**Solution: tuning the minimum direct gap of GeSe (single layer) through the biaxial strain in its plane**

Question: for which biaxial strain in its plane is the minimum direct gap of GeSe (single layer) equal to 1.37 eV, within 0.02 eV? I settle it with calculations at the HSEsol level in VASP. All structures were first relaxed with PBEsol, and I used them as they were. I can only carry out calculations at -1.5, 0, +1.5 and +3 % and at no other setting.

My first calculation is at -1.5 %, and the result is 1.06 eV. I began with the setting at the end of the range. The value there is too low, so the remaining candidates all lie on one side, and I continue with 0 %, which gives 1.22 eV. A linear estimate from the last two runs puts the target at about +1.4 %. I use the nearest setting, +1.5 %, and obtain 1.38 eV. This is within the tolerance, so the search ends here after three runs.

For reference, here are all the runs described above, in the order they were carried out.

| strain (%) | minimum direct gap (eV) |
|---|---|
| -1.5 | 1.06 |
| 0 | 1.22 |
| 1.5 | 1.38 |